## Finding the biaxial strain in the (001) plane that gives CoNiW2 (Pmmm) a chosen volume per atom

We want to find the biaxial strain in the (001) plane at which CoNiW2 (Pmmm) has a volume per atom of 13.38 Å³, within 0.01 Å³. To find it, we use calculations with SevenNet-0, carried out in SevenNet 0.13.0. Calculations are available only at the following settings: 0, +0.75, +1.5 and +2.25 %.

We start at 0 % and obtain 13.30 Å³. The value so far is too low. Since stretching a crystal usually gives it more volume, the next setting should lie on the side this indicates, so we try +0.75 %. It gives 13.37 Å³. The search therefore ends after two runs, since the result is within the tolerance.